Calculations with PBEsol in VASP 6.6.1 were made to find at which pressure the density of WMo (Cmme) would come to 14.94 g/cm³, with a tolerance of 0.03 g/cm³. No settings other than 0, 3, 6 and 12 GPa could be used for the runs.

The value obtained in the first run, at 12 GPa, was 15.50 g/cm³. Because pressure raises the density, and the value up to this point was too high, 6 GPa was taken as the next setting. It yielded 15.23 g/cm³. By a linear estimate through the last two points, the target lay at about -0.4 GPa. At 0 GPa, the nearest setting that could be used, the result was 14.95 g/cm³. This was within the tolerance: 0 GPa gave 14.95 g/cm³, and the target of 14.94 g/cm³ was reached after three runs.